For NaI (rock salt), I searched for the pressure that gives a band gap of 4.652 eV within 0.010 eV, using calculations with HSE06@PBE in GPAW. The atomic positions and cell shapes come from a relaxation that I had done before with r2SCAN. My calculations are limited to the settings 0, 0.5, 1 and 1.5 GPa.

At 1.5 GPa, where I began, the value came out as 4.812 eV.

I began with the extreme setting, but the value it gave was too high. All remaining settings lay on one side of it. With 1 GPa I obtained 4.734 eV.

From a linear estimate based on the last two runs, the target should be at about 0.47 GPa. I ran the closest available setting, 0.5 GPa, and got 4.658 eV.

Since this lies within the tolerance, I took it as the final result and stopped.